The pressure that gives AlInCu2O4 (P-3m1) a chosen mean nearest-neighbour distance

The search varies the pressure until the mean nearest-neighbour distance of AlInCu2O4 (P-3m1) matches 1.8864 Å within 0.0007 Å, using SevenNet-l3i5+D3(BJ) in SevenNet. Only the settings 0, 1.5, 3 and 4.5 GPa are available for this search.

The first run, at 0 GPa, gives 1.9008 Å.

The value so far is too high. Since pressure usually brings the atoms closer together, the search moves to 1.5 GPa, which gives 1.8958 Å.

The last two runs, joined by a straight line, point to about 4.3 GPa. The search takes 4.5 GPa, the nearest available, and obtains 1.8862 Å.

This result is close enough to 1.8864 Å, and the search ends after three runs.

The following table gives all runs in the order in which they were made.

\begin{tabular}{lr}
\hline
pressure (GPa) & mean nearest-neighbour distance (Å) \\
\hline
0 & 1.9008 \\
1.5 & 1.8958 \\
4.5 & 1.8862 \\
\hline
\end{tabular}